The biaxial strain in the (001) plane at which Hf2SiGeO8 (I-4) reaches a given mean nearest-neighbour distance

This part of the data set asks at which biaxial strain in the (001) plane the mean nearest-neighbour distance of Hf2SiGeO8 (I-4) reaches 1.7940 Å, within 0.0010 Å. The answer comes from calculations with PBEsol in VASP 6.6.1. Calculations exist at -0.8, 0, +0.8 and +1.6 %. Settings in between were not run.

The search starts at 0 %, where the result is 1.7864 Å.

The current value is too low, and stretching a crystal usually moves its atoms apart. The search therefore moves to +0.8 %, which gives 1.7938 Å. This meets the target of 1.7940 Å within the tolerance. The search took two runs in total.